Among 9 crystals that contain aluminium, we look for a formation energy of -0.6465 eV/atom, within 0.0500 eV/atom. Calculations with RPBE in GPAW handle one candidate at a time.

The following table shows the mean nearest-neighbour distance of each candidate. These values come from earlier calculations.

```
candidate              mean nearest-neighbour distance (Å)
LuAlGaN3 (Imm2)                                     2.1188
Al5InSb6 (P3m1)                                     2.7244
AlCuRu (half-Heusler)                               2.4789
LiAl (Fd-3m)                                        2.7799
LiAl2 (fluorite)                                    2.6182
GaAlN2 (P3m1)                                       1.9411
ScAlN2 (P3m1)                                       1.9678
Sc2AlBP4 (Pm)                                       2.2527
AlN (zinc blende)                                   1.9218
```

The choice of candidates draws on a trend seen in crystals that contain aluminium. There, a larger mean nearest-neighbour distance mostly goes with a higher formation energy.

The first calculation is for Al5InSb6. It yields -0.1801 eV/atom. This is above the target. A candidate with a smaller mean nearest-neighbour distance should help, and Sc2AlBP4 has one, at 2.2527 Å. Its result is -0.5703 eV/atom. The last two results define a straight line. It reaches the target at a mean nearest-neighbour distance of roughly 2.1606 Å. LuAlGaN3, at 2.1188 Å, is the nearest candidate left, and it gives -0.6569 eV/atom. That result is close enough to the target of -0.6465 eV/atom. The search ends with this crystal.